The task is to find which of 14 crystals that contain cadmium has a Young's modulus of 76.6 GPa, within 2.0 GPa. The Young's modulus is calculated for one candidate at a time, with Stillinger-Weber in LAMMPS. Previous calculations provide the volume per atom of all candidates. The table below lists them.

```
candidate     structure  volume per atom (Å³)
ZnCd4Se3S2         Imm2                  25.5
Cd6SeS5              Cm                  25.3
Zn4CdSe3S2          R3m                  22.6
Zn4Cd3Se3S4         R3m                  23.1
ZnCd2S3            Imm2                  23.0
ZnCd3TeS3           R3m                  25.6
ZnCd3Te2Se2        Cmm2                  29.3
Cd6Se5S            P31m                  27.2
Cd5Hg3SeS7         P3m1                  25.3
Zn2CdHg2Te5          Cm                  31.5
Zn2CdHgTe4          R3m                  31.0
Zn3Cd3Te4SeS         Pm                  28.4
Zn2Cd2Te3Se        P3m1                  29.5
Cd4Hg2Se3S3        P3m1                  26.3
```

For crystals that contain cadmium, earlier results link volume per atom and Young's modulus. A higher value of one mostly comes with a lower value of the other. The choice of candidates follows this.

1. A first calculation for Cd6SeS5 yields a Young's modulus of 97.5 GPa.
2. The target is lower than this. A larger volume per atom is needed. ZnCd3Te2Se2, with 29.3 Å³, yields 64.8 GPa.
3. The straight line through the last two results points to a volume per atom of about 27.9 Å³. The next candidate is Zn3Cd3Te4SeS, at 28.4 Å³. Its value is 66.0 GPa.
4. The target is higher than this. A smaller volume per atom is needed. Cd4Hg2Se3S3, with 26.3 Å³, yields 77.5 GPa.

This value is close enough to the target. No further crystal is checked.